The aim is to find which of 14 crystals that contain indium has a density of 5.61 g/cm³ to within 0.20 g/cm³. Candidates are taken one at a time and calculated with PBEsol in VASP 6.6.1. For every candidate we already know the mean atomic mass, as listed below.

| candidate | structure | mean atomic mass (u) |
|---|---|---|
| YIn5N6 | P2/m | 62 |
| In2Ag2Sn | Cm | 113 |
| Mg2InPd | F-43m | 67 |
| Al5In2P7 | R3m | 42 |
| In2Ni3Ag | P-6m2 | 86 |
| Al3InAs3P | Pm | 56 |
| Sc4Al3GaIn2N10 | Cm | 35 |
| ScAl2In3N6 | C2 | 44 |
| Zn3Al6In | P1 | 47 |
| GaInSe3 | I4/mcm | 84 |
| Al2InPN2 | P3m1 | 38 |
| Al2Ga2In4SbAs7 | Amm2 | 81 |
| Hf2InTlO6 | Amm2 | 77 |
| InAgSn | P3m1 | 114 |

To choose among the candidates, we relied on a trend seen in earlier results for crystals that contain indium: a higher mean atomic mass mostly comes with a higher density.

Our first candidate, YIn5N6, gives a density of 8.03 g/cm³. To bring the value down, we take Sc4Al3GaIn2N10, which has a lower mean atomic mass (35 u). This gives 5.58 g/cm³. That matches the target of 5.61 g/cm³, and the search stops after two runs.